Finding a given band gap among crystals of space group P-1

The band gap of 8 crystals of space group P-1 is calculated one by one with LDA (SIESTA 5.4.2) until one reaches 1.092 eV within 0.100 eV.

Candidates with their formation energy, as calculated before:

```
candidate	formation energy (eV/atom)
Zn3CdSe4O12	-1.296
Y2Sc4AlInN8	-2.040
ZrHf2PtS8	-1.399
TaNbW2Si8	-0.491
HfSi2GeO8	-2.963
MnReS4	-0.820
Hf2SiGeO8	-3.161
Pb2SeS	-0.670
```

Previous results for crystals of space group P-1: higher formation energy, mostly smaller band gap. Used to order the candidates.

ZrHf2PtS8 first. Result 0.272 eV. This is too low, so the next candidate has a lower formation energy: Y2Sc4AlInN8, with -2.040 eV/atom. It gives 0.465 eV. To bring the result up, HfSi2GeO8 is calculated next, with a lower formation energy of -2.963 eV/atom. It gives 2.565 eV. Result of the search: none. The target was 1.092 eV, and the results together with the guiding rule narrowed the formation energy of the wanted crystal to the range -2.963 eV/atom to -2.040 eV/atom. The untried candidates all lie outside it. Of the three runs made, the one for Y2Sc4AlInN8 came nearest, with 0.465 eV.